Setting the strain normal to the plane of AlAgSeS (R3m) by biaxial strain in the (0001) plane

For AlAgSeS (R3m), I searched for the biaxial strain in the (0001) plane that gives a strain normal to the plane of -1.06 %, within 0.30 %. The runs used PBE in the unnamed code. At the moment the only settings I can compute are -3, -1.5, +1.5 and +3 %.

Starting at +3 %, I got -2.36 %. Right now the value is too low. Since a crystal that is stretched in a plane usually gets thinner across it, I moved to +1.5 %. The value there is -1.27 %. This one is within the tolerance. The search is finished.